### The transverse speed of sound of crystals with the half-Heusler structure that contain silicon and the search for a target value

Search over 11 crystals with the half-Heusler structure that contain silicon for a transverse speed of sound of 3.220 km/s within 0.050 km/s. Method: SevenNet-l3i5 in SevenNet, one candidate per run. Each candidate's mean atomic mass is known beforehand and given below.

```
candidate  mean atomic mass (u)
RuMoSi                    75.03
TiCoSi                    44.96
PtIrSi                   138.46
TaCoSi                    89.32
LiPtSi                    76.70
PdPtSi                   109.86
NbCoSi                    59.97
VCoSi                     45.99
CoPtSi                    94.03
VRuSi                     60.03
TiNiSi                    44.88
```

Earlier results for crystals with the half-Heusler structure that contain silicon show that those with a higher mean atomic mass mostly have a lower transverse speed of sound. This guides the choice.

The first candidate is LiPtSi, with a transverse speed of sound of 1.194 km/s. Too low, hence TiNiSi, with mean atomic mass 44.88 u, which is lower. It gives 3.251 km/s. The result meets 3.220 km/s within the tolerance, and this crystal is the one looked for.